The question is at which biaxial strain in the (11-20) plane the volume per atom of MgZnO2 (R-3m) equals 9.624 Å³, to within 0.020 Å³. It is answered by PET-OMAD-S calculations carried out in UPET 0.3.1. Runs are available only at the following settings: -1.5, -0.75, 0, +0.75 and +1.5 %.

Starting at 0 %, the result is 9.538 Å³. The current result is too low. It is known that stretching a crystal usually gives it more volume. Accordingly, +1.5 % is chosen next. Result: 9.740 Å³. A straight line through the last two runs reaches the target at about +0.64 %. The nearest available setting is +0.75 %, which gives 9.635 Å³. This value lies within the tolerance around the target of 9.624 Å³, so the search stops here.